The aim was to identify, among 11 crystals that contain tin, a crystal whose transverse speed of sound equals 1.73 km/s to within 0.10 km/s. Calculations at the PET-OMat-S level were run with UPET for one candidate at a time. The table below gives the mean nearest-neighbour distance of each candidate, as obtained in earlier calculations.

```
candidate   structure  mean nearest-neighbour distance (Å)
GeSn2Pb3         P3m1                                2.842
GaCu6Sn         P-6m2                                2.608
Nb6SnPb          Pm-3                                2.723
LaSnPb2        P4/mmm                                3.470
AuSn        NiAs type                                2.858
TiSn3Se2S6         C2                                2.540
Li4NiHg2Sn        R3m                                2.655
NiPtSn2         P-3m1                                2.654
SiGeSn2          Imm2                                2.544
NbV2SnO8         Immm                                2.004
Mg2SnO4          Pbam                                2.056
```

Among crystals that contain tin, a larger mean nearest-neighbour distance has mostly been found together with a lower transverse speed of sound in earlier results. The choice of the next candidate is guided by this.

The search was started with GeSn2Pb3. Its transverse speed of sound was found to be 1.27 km/s.

A result below the target was obtained, so NiPtSn2 was selected, having a smaller mean nearest-neighbour distance of 2.654 Å. The calculation gave 1.99 km/s.

A linear estimate from the last two results placed the target at a mean nearest-neighbour distance of about 2.722 Å. The nearest candidate left was Nb6SnPb (2.723 Å), which gave 1.30 km/s.

Since the last result was too low, a candidate with a smaller mean nearest-neighbour distance was taken. For Li4NiHg2Sn (2.655 Å), 1.61 km/s was obtained.

The search was ended without a match. From the results obtained so far and the rule by which the search was guided, the mean nearest-neighbour distance of the wanted crystal is expected to lie between 2.654 Å and 2.655 Å, but none of the untried candidates falls in that interval. The closest result was obtained for Li4NiHg2Sn, with 1.61 km/s.